Among 8 crystals that contain nitrogen, one with an elastic constant C12 of 197.95 GPa is sought. The tolerance is 4.00 GPa. Candidates are calculated one after the other with PBEsol in the unnamed code. The volume per atom of every candidate is known from earlier calculations. It is listed below.

```
candidate	structure	volume per atom (Å³)
Ta3VN4	P-6m2	10.1
Ga6AsPN4	P3m1	14.3
Ta2VCN2	P3m1	10.1
HfTi2CN2	P-3m1	10.3
TiVCN	P4mm	9.1
TaVN2	P-6m2	9.6
Mg4Si3SnN8	P3m1	11.6
TaCrN2	I4mm	10.9
```

Earlier results cover crystals that contain nitrogen. In them, a lower elastic constant C12 usually accompanies a larger volume per atom. That trend guides which candidate comes next. First candidate: TiVCN. The calculation gives 206.90 GPa. This lies above the target. The search moves to a larger volume per atom. The candidate is TaVN2 (9.6 Å³), and it gives 199.12 GPa. That is the crystal looked for. No further candidates are needed.